The aim is to find the biaxial strain in the (001) plane at which Al2O3 (C2/m) has a density of 3.431 g/cm³, to within 0.004 g/cm³. Calculations use PBE in VASP 6.6.1. The choice of setting is limited to 0, +0.5, +1 and +1.5 %.

A first calculation at 0 % yields 3.509 g/cm³. The last result is too high, and stretching a crystal usually lowers its density. The next setting is +0.5 %. It yields 3.482 g/cm³. A straight line through the last two runs reaches the target at about +1.44 %. The nearest available setting is +1.5 %. It gives 3.429 g/cm³. The target is met within the tolerance, and the search is complete.